This part concerns SnBr2 (Pnma). Using LDA calculations in GPAW 26.7.0, I search for the biaxial strain in the (001) plane at which its minimum direct gap is 2.28 eV, give or take 0.01 eV. For the structures I used geometries previously relaxed with rev-vdW-DF2. My runs are restricted to -3.6, -2.4, -1.2 and 0 %.

At 0 % I get 2.31 eV. Since the first value, taken at one end of the available settings, was too high, the remaining candidates all lie on a single side. Next comes -2.4 %, and it gives 2.24 eV. A straight line through the last two runs reaches the target at about -1.0 %. The nearest available setting is -1.2 %, which gives 2.28 eV. With that, the target of 2.28 eV is met within the tolerance, after three runs in total.

The runs described in this report are summarised below in the order they were made.

| strain (%) | minimum direct gap (eV) |
|---|---|
| 0 | 2.31 |
| -2.4 | 2.24 |
| -1.2 | 2.28 |